We look for the biaxial strain in the (0001) plane at which KBiTe2 (R-3m) has a minimum direct gap of 1.19 eV. A deviation of up to 0.01 eV is accepted. Each run is a PBE calculation with FLEUR MaX-R8.1. The list of possible settings is fixed: -0.8, 0, +0.8 and +1.6 %. Runs at other settings are not possible.

Run 1 is at 0 % and gives 1.23 eV. This is too high. One run does not show which way to go, so we try +1.6 % next. It gives 1.15 eV. The last two runs suggest, by a straight line, a setting of about +0.80 %. The closest we can use is +0.8 %. It gives 1.19 eV. That is within the tolerance of the target. The search ends here.

Here is the full list of runs. The order is the order in which they were made.

| strain (%) | minimum direct gap (eV) |
|---|---|
| 0 | 1.23 |
| 1.6 | 1.15 |
| 0.8 | 1.19 |